At what share of Se replaced by Te does Fe2SeS (single layer) reach a lattice parameter a of 3.649 Å, to within 0.002 Å? I run SevenNet-0 calculations in SevenNet 0.13.0 to answer that. Keep in mind that the setup allows 0, 25, 50, 75 and 100 % and nothing else.

At 25 %, the first run comes out at 3.627 Å. Too low so far, and one point does not show which way to move. A second run at 75 % gives 3.652 Å. The target lies between the results at 25 % and 75 %, so I try 50 %, which lies between them. It gives 3.644 Å. Although 3.649 Å falls between the results for the neighbouring settings 50 % and 75 %, neither of them comes within the tolerance, so the search ends without a match. Of the two, 75 % comes closest with 3.652 Å, and interpolating linearly between them puts the target near 66 %.